### Maximum zone-centre phonon frequency without LO shift across crystals that contain arsenic

Using PBEsol in VASP, candidates from 12 crystals that contain arsenic are calculated one after the other until one has a maximum zone-centre phonon frequency without LO shift within 7.0 cm⁻¹ of 103.1 cm⁻¹. From earlier runs, the volume per atom of each candidate is as follows.

| candidate | volume per atom (Å³) |
|---|---|
| InB2AsP2 (P3m1) | 16.118 |
| Ga3In2SbAs4 (I-4m2) | 25.973 |
| Ga2SbAs (Pmn2_1) | 25.519 |
| Mg3Cd3As4 (P-42m) | 24.303 |
| GaIn4As5 (I-4) | 27.039 |
| Al2In2BiAs3 (Amm2) | 27.544 |
| Ga3In3AsP5 (P3m1) | 23.143 |
| Cu3AsP (P-6m2) | 16.792 |
| Ba2AuAs (Heusler) | 30.078 |
| Al3Ga2SbAs4 (R3m) | 24.058 |
| AlSb2As3 (P3m1) | 28.869 |
| CaMg2As2 (P-3m1) | 22.947 |

For crystals that contain arsenic, past results show a larger volume per atom usually together with a lower maximum zone-centre phonon frequency without LO shift. Candidates are picked accordingly.

1. Starting with Al3Ga2SbAs4, the result is 374.4 cm⁻¹.
2. Above target, so the next pick is Ba2AuAs, whose volume per atom, 30.078 Å³, is larger. Result: 107.6 cm⁻¹.

Close enough to 103.1 cm⁻¹. This crystal is the one, found after two runs.